The question is which share of Al replaced by Zn gives Al (hcp) a density of 5.0 g/cm³, allowing a deviation of 0.2 g/cm³. I answer it with VASP 6.6.1, at the PBEsol level. Calculations can be done at 0, 25, 50, 75 and 100 % and at no other settings.

Beginning with 0 %, I get 2.7 g/cm³.

The first run used a setting at one end of the available range, and its result was too low. Only the settings on one side of it are left, so I run 50 % next. It gives 5.0 g/cm³.

This result lies close enough to 5.0 g/cm³, and the search ends after two runs.